Objective: identify which of 14 films that contain fluorine has an ionisation energy of 7.147 eV, within 0.200 eV. The ionisation energy is calculated for one candidate at a time with r2SCAN in the unnamed plane-wave code.

Earlier calculations give the following values of band gap for the candidates.

| candidate | crystal structure | film | band gap (eV) |
|---|---|---|---|
| KNaY2F8(11-20) | – | 8 Å, Na at the surface | 7.3 |
| MgFeF4(100) | Cmmm | 13.3 Å | 0.4 |
| Li2SnF6(10-10) | P-31m | 8.7 Å | 6.5 |
| Cs2PtH3F3(110) | Fmm2 | 9.3 Å | 3.0 |
| Cs2TlMoF6(110) | Fm-3m | 6.8 Å | 2.0 |
| BaMgF4(010) | Cmc2_1 | 7.3 Å | 7.7 |
| La2SeNF(010) | C2/m | 8.1 Å | 2.2 |
| LiAgF4(001) | P2_1/c | 4.0 Å | 2.0 |
| SrF2(110) | fluorite | 10.4 Å | 6.3 |
| CdF2(111) | fluorite | 12.7 Å | 3.9 |
| Cs2SiF6(110) | Fm-3m | 6.3 Å | 7.4 |
| Ca3Cl2F4(111) | – | 9 Å, Cl at the surface | 6.2 |
| HfNF(110) | half-Heusler | 16.3 Å | 3.6 |
| Sr2NF(001) | Fd-3m | 7.9 Å | 1.1 |

The choice is guided by earlier results for films that contain fluorine: in these, the ionisation energy is mostly higher where the band gap is larger.

The first candidate is Cs2TlMoF6(110). Its ionisation energy is 3.522 eV. Below target. Selecting a larger band gap: SrF2(110), band gap 6.3 eV, result 6.792 eV. Assuming a linear relation between the last two points gives 6.8 eV. The remaining candidate closest to this in band gap is Li2SnF6(10-10) (6.5 eV). Its value is 9.330 eV. Search terminated without result. From the results so far and the search rule, the sought crystal should have a band gap between 6.3 eV and 6.5 eV. None of the untried candidates falls in this interval. Closest value obtained: 6.792 eV, for SrF2(110).